# Surface energy of CuAg (P3m1) as a function of thickness of a film with (11-20) faces

At which thickness of a film with (11-20) faces does the surface energy of CuAg (P3m1) reach 1.08 J/m², within 0.01 J/m²? We answer this with calculations using PET-OMat-S in UPET. Runs can be done at 4.1, 5.5, 6.9 and 8.2 Å, and at no other setting.

Run 1 is at 6.9 Å and gives 1.00 J/m².

Too low. A single run does not say which way to change the setting, so the next run is at 4.1 Å. It gives 1.08 J/m². No further runs are needed, because this value is within the tolerance. In total, the search took two runs.